At which strain along [001] under uniaxial stress does the band gap of AlBP2 (Pm) come to 2.025 eV? The tolerance is 0.007 eV. Runs are done with PBE0@PBE in GPAW. The crystal structures were relaxed beforehand with PBE. The choice is limited to -1, -0.5, 0, +0.5 and +1 %. Runs at other settings are not possible.

First setting -1 %. The value comes out as 2.086 eV. An extreme setting was used for the first run. The value it gave was too high. The search can only move one way from there. 0 % came next. It gave 2.028 eV. This is within the tolerance. The search ends here.